The question here is which pressure gives YAlO3 (R32) a lattice parameter a of 5.336 Å, within 0.003 Å. We calculate the lattice parameter a with MACE-MPA-0, using MACE. We can only run the calculations at 0, 2, 4, 6 and 8 GPa.

The search starts at 0 GPa, where the result is 5.379 Å. The current value is too high, and pressure usually shortens the lattice parameters. The next setting is therefore 4 GPa. It returns 5.348 Å. The last two runs suggest, by a straight line, that the target lies at about 5.5 GPa. We therefore run at 6 GPa, the closest available choice, and get 5.334 Å. The result falls within the tolerance, so no further run is needed.

To keep track of the steps, the table below sets out every run in the order in which it happens.

| pressure (GPa) | a (Å) |
|---|---|
| 0 | 5.379 |
| 4 | 5.348 |
| 6 | 5.334 |